Finding the share of Te replaced by Se that gives Ge2BiSbTe5 (Cm) a chosen lattice parameter b

At which share of Te replaced by Se does the lattice parameter b of Ge2BiSbTe5 (Cm) reach 5.7640 Å, within 0.0200 Å? Calculations with LDA in CP2K 2026.2 answer this. Calculations are available only at 0, 20, 60, 80 and 100 %.

The search starts at 60 %, which gives 5.8301 Å.

A second run is needed to find the direction, as the value is too high. At 80 % it gives 5.7516 Å.

This is within the tolerance, so the search ends after two runs.